Searching crystals of space group P4/mmm for a chosen volume per atom

The aim was to find, among 8 crystals of space group P4/mmm, one whose volume per atom is 14.067 Å³ to within 0.100 Å³, calculating candidates one after another with PBE in Quantum ESPRESSO.

The table gives the known mean atomic mass of every candidate.

```
candidate  mean atomic mass (u)
TaNbCo2                      98
TiNbPb2O6                    65
GeSnTeSe                     99
CoCuO2                       39
La2AlCoO6                    46
Ni3PtSi8                     50
Sr2HfSnO6                    57
CoPtSi4                      61
```

For crystals of space group P4/mmm, earlier results show a larger volume per atom mostly where the mean atomic mass is higher, so this trend guides the search.

We started with La2AlCoO6, which gives 11.177 Å³. The value is below the target, and the next candidate therefore has a higher mean atomic mass. For Sr2HfSnO6, with 57 u, the result is 14.082 Å³. The result falls within the tolerance, so this is the crystal the search was looking for.